# The strain along [111] under uniaxial stress that gives HfRu (CsCl type) a chosen volume per atom

The question here is at which strain along [111] under uniaxial stress the volume per atom of HfRu (CsCl type) reaches 16.95 Å³, within 0.01 Å³. It is answered with r2SCAN calculations in VASP. Calculations for this entry are available only at -1.5, 0, +1.5 and +3 %.

At 0 %, the starting point, the calculation yields 16.77 Å³. So far the result is too low. It is known that stretching a crystal usually gives it more volume, so +3 % is the natural next step, and it gives 16.95 Å³. The result lies within the allowed deviation from the target, so the search ends after two runs.